**Finding the pressure that gives CdPbTe2 (P-6m2) the mean nearest-neighbour distance we want**

The question here is at which pressure the mean nearest-neighbour distance of CdPbTe2 (P-6m2) reaches 2.9122 Å, within 0.0050 Å. We'll answer it with rev-vdW-DF2 calculations in VASP. Keep in mind that the choices are 0, 1.5, 3 and 4.5 GPa. We can't do a run at any other setting.

First try: 3 GPa, which gives 2.8279 Å.
We know that pressure usually brings the atoms closer together. With the current value too low, the sensible next step is 1.5 GPa, and that gives 2.8630 Å.
If you draw a straight line through the last two points, it reaches the target near −0.6 GPa. So we go to 0 GPa, the closest available, and get 2.9114 Å.
That lands inside the tolerance around the target of 2.9122 Å, so we stop.